**Selection from crystals of space group R-3 by refractive index**

Among 11 crystals of space group R-3, a crystal with a refractive index of 2.175 within 0.020 is sought. The candidates are calculated one after another with PBEsol in VASP.

Values of the minimum direct gap are available from earlier calculations for all candidates and are collected in the table below.

```
candidate	minimum direct gap (eV)
CdGeO3	1.753
MgSiO3	6.139
MgGeO3	4.069
La2MgTiO6	3.322
MgSnO3	2.934
RbAlC2O6	4.905
CaMgSi2O6	5.260
ZnSiO3	4.064
La2HfPbO6	2.587
Ba2SrWO6	3.026
Mg6TeSO12	2.977
```

Earlier results for crystals of space group R-3 show that those with a larger minimum direct gap mostly have a lower refractive index. This trend was used to guide the choice of candidates.

A value of 1.967 is found for the first candidate, MgSnO3. The value is too low, and CdGeO3, having a smaller minimum direct gap of 1.753 eV, is therefore examined. It gives 2.171. This crystal meets the target within the tolerance and is thus the one being looked for.